**Selection of a crystal by effective electron mass among crystals with the zinc-blende structure**

This section searches 8 crystals with the zinc-blende structure for an effective electron mass of 0.050 mₑ, within 0.010 mₑ. Calculations are done individually with FLEUR MaX-R8.1, using PBEsol.

Values of minimum direct gap for each candidate, from earlier calculations, are listed below.

| candidate | minimum direct gap (eV) |
|---|---|
| CdS | 0.999 |
| CdTe | 0.642 |
| CdSe | 0.474 |
| BeSe | 4.272 |
| ZnTe | 1.234 |
| SiC | 4.448 |
| BN | 8.794 |
| BP | 3.382 |

Among crystals with the zinc-blende structure, a larger minimum direct gap has mostly been found together with a larger effective electron mass in earlier results. This trend is used to select candidates. For SiC, the first candidate, the calculated effective electron mass is 0.287 mₑ. Above target. Next is CdTe, with a smaller minimum direct gap (0.642 eV). Result: 0.054 mₑ. With this result the target of 0.050 mₑ is met. This is the crystal sought.